At which biaxial strain in the (001) plane does the volume per atom of NiPtSi2 (Pm) come to 13.632 Å³, within 0.020 Å³? I tried to answer this with r2SCAN calculations in VASP. I could only run the calculations at -1.6, -0.8, 0, +0.8 and +1.6 %, so the answer has to come from those settings.

The first calculation, at 0 %, comes out at 13.516 Å³. So far the value was too low. It is well established that stretching a crystal usually gives it more volume, so the next setting to try was +1.6 %, and it gave 13.742 Å³. By a straight line through the last two points, the target should lie around +0.82 %. At +0.8 %, the nearest setting, the result is 13.628 Å³. That result lies within the tolerance, so three runs were all it took.

Here is the full record of those runs, in the order they were made.

| strain (%) | volume per atom (Å³) |
|---|---|
| 0 | 13.516 |
| 1.6 | 13.742 |
| 0.8 | 13.628 |